At which pressure does CO2 (Pa-3) reach a density of 1.834 g/cm³, within 0.030 g/cm³? This is answered with PET-OMat-S+D3(BJ) calculations in UPET. Only the settings 0, 1.5, 3 and 6 GPa are available for calculation.

At 0 GPa, the first run yields 1.592 g/cm³. The search has so far given a value that is too low. We used the fact that pressure raises the density to choose the next setting. That setting is 3 GPa. The result is 1.958 g/cm³. The last two runs, joined by a straight line, point to about 2.0 GPa. The closest available setting, 1.5 GPa, gives 1.815 g/cm³. With 1.815 g/cm³, the run at 1.5 GPa meets the target of 1.834 g/cm³. The search used three runs.